## Screening crystals of space group Cm for a target band gap

This search goes through 9 crystals of space group Cm to find one with a band gap of 0.912 eV within 0.200 eV. The calculations use SCAN in VASP 6.6.1, one crystal at a time. The table below gives the volume per atom of the candidates, as obtained in earlier calculations.

| candidate | volume per atom (Å³) |
|---|---|
| Al3BN4 | 9.24 |
| AlInSe3 | 24.43 |
| Al3Ga2InP6 | 21.16 |
| Si9Ge | 20.24 |
| ScAl3O6 | 9.60 |
| Sn4Pb2Se5S | 28.02 |
| ScAl3N4 | 11.32 |
| SiGe | 21.32 |
| Si3Ge2Sn3 | 25.96 |

Earlier results for crystals of space group Cm show that those with a larger volume per atom mostly have a smaller band gap. This guides the choice of the next candidate.

The search begins with ScAl3O6. Its calculated band gap is 4.886 eV.

Since the value is too high, the next candidate is AlInSe3, with a larger volume per atom of 24.43 Å³. Its result is 1.065 eV.

The search is complete after two runs, with this crystal as the result.